I searched for the share of Sn replaced by Ge at which the calculated maximum zone-centre vibration frequency of SiSn (zinc blende) equals 351.6 cm⁻¹ within 3.0 cm⁻¹. All runs used r2SCAN in VASP. I could run the calculations only at the following settings: 0, 25, 50, 75 and 100 %.

The first run, at 75 %, gave 407.1 cm⁻¹.

The value was too high. Since one run alone does not indicate the direction, a second run followed at 25 %, giving 366.6 cm⁻¹.

The last two runs, joined by a straight line, point to about 6 %. I therefore calculated at 0 % and obtained 350.2 cm⁻¹.

Since this value lies within the tolerance, no further runs were needed, and the search took three runs in total.